Which of 10 crystals that contain phosphorus reaches a band gap of 1.7 eV, within 0.1 eV? To answer this, I computed the band gap of one candidate at a time with revPBE+D3(BJ) in Quantum ESPRESSO 7.5. For the geometries, I used structures relaxed beforehand with a different method, PBE. The mean atomic mass of each candidate is already known and is listed in the table below.

\begin{tabular}{lrr}
\hline
candidate & structure & mean atomic mass (u) \\
\hline
GaAlP2 & R3m & 39.7 \\
Al2AsP & P2\_13 & 40.0 \\
GaInAsP & Pmm2 & 72.6 \\
Al3InP4 & Amm2 & 40.0 \\
In2SbP & R3m & 95.6 \\
Ga4SbAsP2 & R3m & 67.2 \\
Ga3As2P & I-4m2 & 65.0 \\
GaInSbP & P3m1 & 84.3 \\
InP & zinc blende & 72.9 \\
In3As2P & I-4m2 & 87.5 \\
\hline
\end{tabular}

Within crystals that contain phosphorus, earlier calculations show that the band gap mostly moves against the mean atomic mass, such that a higher mean atomic mass means a smaller band gap. The search followed this trend.

1. My first calculation was for GaInSbP, giving 0.0 eV.
2. With the result too low, I selected GaAlP2, which has a lower mean atomic mass of 39.7 u. It yielded 1.7 eV.

This matches the target of 1.7 eV within the tolerance, so the search ended here after two runs.